Runs with revTPSS in VASP were carried out on Zr2HfTiO8 (I-42m) to find the biaxial strain in the (001) plane that gives a band gap of 3.501 eV, within 0.008 eV. Prior to these calculations, all structures were relaxed with r2SCAN. Only the settings 0, +0.75, +1.5 and +2.25 % are available for the runs.

A first run was made at +2.25 %, giving 3.437 eV. As the value from the first run, made at the edge of the available settings, was too low, only settings on one side are left to be considered. The run with +0.75 % gives 3.548 eV. The linear estimate based on the last two runs is about +1.39 %. Since +1.5 % is the nearest available setting, it was chosen, giving 3.503 eV. This agrees with the target of 3.501 eV within the tolerance. The search is therefore completed, after three runs.